This entry determines the pressure at which Si3Ge (P-4m2) attains a lattice parameter a of 3.80 Å, within a tolerance of 0.01 Å. The calculations use revTPSS and were run in VASP. The available settings are restricted to 0, 1.5, 3 and 6 GPa, and no intermediate values can be computed.

A first calculation at 0 GPa yields 3.86 Å. The value obtained so far is too high. Since pressure usually shortens the lattice parameters, the next run is made at 1.5 GPa, which gives 3.84 Å. Since the last result approached the target without reaching it, the setting is moved further on, to 6 GPa, yielding 3.79 Å. The result is thus close enough to the target, and the search is complete after three runs. Exactly 3.80 Å would, on interpolation between the runs, correspond to a setting of about 5.10 GPa.